Aim: among 10 crystals of four elements, find one with a formation energy of −2.4815 eV/atom (tolerance 0.1000 eV/atom). Each candidate is calculated in turn with PBEsol, using VASP 6.6.1.

Mean nearest-neighbour distance for each candidate, from earlier calculations:

```
candidate,mean nearest-neighbour distance (Å)
BaCdAsF (P4/nmm),2.6982
Al3GaP2N2 (Pm),2.0210
GaIn2SbN2 (Imm2),2.1480
MgCdPb2As4 (I-4),2.6434
TiAlWSn3 (Cc),2.7545
Na2Mg2GeSe (Pmm2),2.7692
Ca2TaBiO6 (Pmm2),2.0478
LaYBe3As4 (P-6m2),2.3491
Al3CuPtRh (Pmmm),2.4628
ZrNb2GeO8 (Pmm2),1.9984
```

Guide for the search: among crystals of four elements, the mean nearest-neighbour distance and the formation energy have mostly risen together in earlier results, a larger mean nearest-neighbour distance going with a higher formation energy.

1. First candidate: GaIn2SbN2, formation energy 0.0404 eV/atom.
2. The value is too high, so the next pick has a smaller mean nearest-neighbour distance. ZrNb2GeO8, with 1.9984 Å, gives −2.5049 eV/atom.

Match found: this is the crystal that was looked for. Search closed.